Target: an elastic constant C12 of 49.77 GPa, within 1.00 GPa. Candidates: 11 crystals that contain selenium. I calculate them one by one with r2SCAN, in GPAW 26.7.0. Each candidate's volume per atom, taken from earlier calculations, is shown below.

| candidate | volume per atom (Å³) |
|---|---|
| NaAu3Se2 (P-3m1) | 27.1 |
| Zn4SeS3 (P-43m) | 20.2 |
| CsKMgSe2 (P-4m2) | 34.3 |
| Zn3Te2Se (I-4m2) | 26.4 |
| Zn2HgTe2Se (I-4m2) | 28.5 |
| Li3NbTe3Se (R3m) | 35.1 |
| ZnAlSbSe (R3m) | 26.1 |
| SrSe (rock salt) | 30.9 |
| BaSe (rock salt) | 36.9 |
| Zn2CdSe3 (P3m1) | 24.5 |
| InCd2AgSe4 (I-42m) | 28.4 |

Earlier results for crystals that contain selenium show that those with a larger volume per atom mostly have a lower elastic constant C12. I use this to choose candidates.

1. I start with CsKMgSe2. Its elastic constant C12 comes out at 23.18 GPa.
2. Too low a result was obtained, and the next candidate, Zn3Te2Se, was picked for its smaller volume per atom of 26.4 Å³. Its result is 23.69 GPa.
3. Below target. The next choice is Zn4SeS3, with a smaller volume per atom of 20.2 Å³, giving 62.22 GPa.
4. That is above the target. Next is Zn2CdSe3, with a larger volume per atom of 24.5 Å³. Result: 41.44 GPa.

The search did not find the crystal. I expect its volume per atom to be between 20.2 Å³ and 24.5 Å³, given the results so far and the rule that guided the search. No untried candidate lies in that window. The nearest was Zn2CdSe3, at 41.44 GPa.